This brief looks among 13 crystals of 5 elements for one with a band gap of 4.425 eV, with a tolerance of 0.200 eV. Runs use PBEsol in CP2K, one candidate at a time. Before these calculations, all structures were relaxed with r2SCAN.

Below, I list the known mean atomic mass of every candidate.

```
candidate,structure,mean atomic mass (u)
CdCu2SiSeS3,Cm,55.3
Na2AsPH8O10,Pm,14.5
Zr3Hf3SN6O2,Cm,63.8
BaZrHfPbO6,I-4,71.0
ZrSi4Ge2SnO16,Cm,30.1
NiPdIrRuSi8,P2/m,56.9
KSrZrNbO6,P4/nmm,40.7
Cs3KP2O6F2,Pmn2_1,45.3
KSrCO3F,P-6m2,29.4
HfTa2NbV2C4,Pm,78.3
BaSrCa2Sb2O,I4mm,80.7
ZrHfTi2Si2Ge2,Pm,70.9
MgCdSi4Sn2O12,C2,33.9
```

Earlier results for crystals of 5 elements show that those with a higher mean atomic mass mostly have a smaller band gap. I use this to guide the choice.

Starting with KSrCO3F, I obtain 4.085 eV.

The result is below the target. Next is Na2AsPH8O10, whose mean atomic mass is lower at 14.5 u. It gives 4.304 eV.

The result is close enough to 4.425 eV. I take this crystal as the answer.